A target minimum direct gap among crystals of space group F-43m that contain iridium

Calculations with r2SCAN in VASP are made, candidate by candidate, to find which of 11 crystals of space group F-43m that contain iridium reaches a minimum direct gap of 1.28 eV within 0.04 eV.

Values of mean nearest-neighbour distance from earlier calculations are available for all candidates. They are given below.

```json
[
  {"candidate": "MgZrTlIr", "mean nearest-neighbour distance (Å)": 2.875},
  {"candidate": "HfAlIrRu", "mean nearest-neighbour distance (Å)": 2.703},
  {"candidate": "MgZrInIr", "mean nearest-neighbour distance (Å)": 2.857},
  {"candidate": "HfMnIrGe", "mean nearest-neighbour distance (Å)": 2.665},
  {"candidate": "ZrMnIrGe", "mean nearest-neighbour distance (Å)": 2.683},
  {"candidate": "MgZrAlIr", "mean nearest-neighbour distance (Å)": 2.780},
  {"candidate": "SrTiGaIr", "mean nearest-neighbour distance (Å)": 2.863},
  {"candidate": "TiZnGaIr", "mean nearest-neighbour distance (Å)": 2.654},
  {"candidate": "TiMnIrGe", "mean nearest-neighbour distance (Å)": 2.587},
  {"candidate": "MgTiGaIr", "mean nearest-neighbour distance (Å)": 2.686},
  {"candidate": "TaAlAgIr", "mean nearest-neighbour distance (Å)": 2.741}
]
```

For crystals of space group F-43m that contain iridium, earlier results indicate that the minimum direct gap is mostly larger where the mean nearest-neighbour distance is larger. Candidates are chosen accordingly.

1. A value of 1.06 eV is calculated for the first candidate, SrTiGaIr.
2. As the last value lies below the target, MgZrTlIr, with a larger mean nearest-neighbour distance of 2.875 Å, follows. It yields 1.27 eV.

This crystal is therefore the one sought, and the search ends after two runs.